## Finding a target band gap among films with (110) faces that contain arsenic

The task: find, among 10 films with (110) faces that contain arsenic, one with a band gap of 0.61 eV, to within 0.08 eV. Each candidate is calculated separately with r2SCAN in the unnamed plane-wave code. Each candidate's mean nearest-neighbour distance has been calculated before. The values are listed below.

```
candidate         crystal structure                    film  mean nearest-neighbour distance (Å)
BiAsSe(110)                    Pnma                   7.0 Å                                 2.60
In2AsP(110)                   I-42d                   4.3 Å                                 2.52
BeSnAs2(110)                  I-42d                  15.8 Å                                 2.34
Mg2As2O7(110)                  C2/m                  15.5 Å                                 1.74
Sr2ZnAsP(110)                Cmc2_1                  12.2 Å                                 2.63
Cd2Ge2As3N(110)                   –   8 Å, N at the surface                                 2.21
Sc6As2S(110)                   C2/m                   3.5 Å                                 2.59
Sc2Ta2GaAs(110)                F222                   9.1 Å                                 2.73
Pd4As4TeSe3(110)                  –  9 Å, Te at the surface                                 2.46
Mn2As2O7(110)                  C2/m                  10.4 Å                                 1.76
```

Earlier results for films with (110) faces that contain arsenic give a useful rule. A larger mean nearest-neighbour distance mostly comes with a smaller band gap. So the mean nearest-neighbour distance guides the choice.

We start with Mg2As2O7(110). The result is 4.32 eV. This is too high. So the next crystal should have a larger mean nearest-neighbour distance. We take Sc2Ta2GaAs(110), with mean nearest-neighbour distance 2.73 Å. It gives 0.00 eV. A straight line through the last two results reaches the target at a mean nearest-neighbour distance near 2.59 Å. The closest candidate still left is Sc6As2S(110) (2.59 Å), which gives 0.00 eV. This is too low. So the next crystal should have a smaller mean nearest-neighbour distance. We take BeSnAs2(110), with mean nearest-neighbour distance 2.34 Å. It gives 0.60 eV. This meets the target. BeSnAs2(110) gives 0.60 eV. The search took four runs.